Tuning the volume per atom of TiVO4 (Cm) through the biaxial strain in the (010) plane

Using PBE in Quantum ESPRESSO 7.5, we search for the biaxial strain in the (010) plane at which the volume per atom of TiVO4 (Cm) equals 12.198 Å³ to within 0.030 Å³. The calculations, however, can be carried out only at -1.2, 0, +1.2 and +2.4 %, so any answer has to come from among these settings.

At +1.2 %, the first calculation gives a value of 12.039 Å³.

To correct a value that is too low, we use the fact that stretching a crystal usually gives it more volume. It points to +2.4 % as the next setting, for which we find 12.213 Å³.

That falls within the tolerance, so no further runs are needed, and the search is complete after two runs.

By interpolation between the runs, we can place the exact value of 12.198 Å³ at roughly +2.30 %.